The question is at which pressure the lattice parameter c of KHf2AsO6 (Amm2) comes to 5.8695 Å, within 0.0080 Å. It was answered by calculations with PBEsol using VASP 6.6.1. Runs are restricted to the settings 0, 3, 6 and 9 GPa.

A first run was made at 0 GPa and gave 5.9300 Å. Because pressure usually shortens the lattice parameters, a value that is too high indicates on which side the next setting should lie. Accordingly, 3 GPa was tried, with a result of 5.8729 Å. This lies within the tolerance, and the search was ended after two runs.